# Ga2In2Te3Se (Pmm2): volume per atom controlled by pressure

We look for the pressure that brings the volume per atom of Ga2In2Te3Se (Pmm2) to 25.188 Å³, within 0.090 Å³, using PBEsol calculations in VASP 6.6.1. The accessible settings are limited to 0, 1.5, 3 and 4.5 GPa.

The search starts at 0 GPa, which gives 25.844 Å³. 1.5 GPa is chosen next, because the value is too high and pressure lowers the volume per atom. It gives 25.163 Å³. The result is close enough to 25.188 Å³, and the search is complete after two runs. Interpolation between the runs puts exactly 25.188 Å³ at about 1.44 GPa.